For Ta3Nb4VN8 (Cm) we seek the biaxial strain in the (001) plane that brings its in-plane stress to 9.8 GPa, allowing a tolerance of 1.0 GPa. The calculations are run with SevenNet-l3i5 in SevenNet 0.13.0. Only the settings -2.4, -1.2, +1.2 and +2.4 % can be computed. Intermediate values are not available.

A first calculation at -1.2 % yields -7.7 GPa.
As the current value is too low and more stretching needs more tensile stress, the search moves to +1.2 %. This gives 7.0 GPa.
Since the last step helped without reaching the target, we carry on to +2.4 % and find 13.3 GPa.
No available setting meets the tolerance. The target, 9.8 GPa, falls between the results at the neighbouring settings +1.2 % and +2.4 %, and the nearer of them is +1.2 %, giving 7.0 GPa. Interpolating linearly between the two, we would reach the target at roughly +1.7 %.

For reference, the following table gathers every run made in this exercise, in the order performed.

| strain (%) | in-plane stress (GPa) |
|---|---|
| -1.2 | -7.7 |
| 1.2 | 7.0 |
| 2.4 | 13.3 |